# A search among crystals with the Heusler structure that contain germanium for a prescribed maximum zone-centre phonon frequency without LO shift

We search 8 crystals with the Heusler structure that contain germanium for one with a maximum zone-centre phonon frequency without LO shift of 119.1 cm⁻¹ within 5.0 cm⁻¹, calculating maximum zone-centre phonon frequency without LO shift with SevenNet-l3i5 in SevenNet 0.13.0 for one candidate at a time. From earlier calculations, the candidates have the following mean nearest-neighbour distances:

| candidate | mean nearest-neighbour distance (Å) |
|---|---|
| CuPd2Ge | 2.6516 |
| CdAg2Ge | 2.9364 |
| Ni2RuGe | 2.5450 |
| Co2PdGe | 2.5497 |
| ZnAg2Ge | 2.8466 |
| Ru2SiGe | 2.5861 |
| Co2PtGe | 2.5532 |
| Co2ReGe | 2.5369 |

Earlier results for crystals with the Heusler structure that contain germanium show that a larger mean nearest-neighbour distance mostly accompanies a lower maximum zone-centre phonon frequency without LO shift. This trend guides the choice of candidates. Initial candidate: Ni2RuGe, with 165.9 cm⁻¹. The next candidate, CuPd2Ge, has a larger mean nearest-neighbour distance of 2.6516 Å, chosen because the last result was too high. Its result is 153.7 cm⁻¹. This is above the target, so the next candidate has a larger mean nearest-neighbour distance: ZnAg2Ge, with a mean nearest-neighbour distance of 2.8466 Å. It gives 119.6 cm⁻¹. ZnAg2Ge meets the target with 119.6 cm⁻¹ (target 119.1 cm⁻¹), after three runs.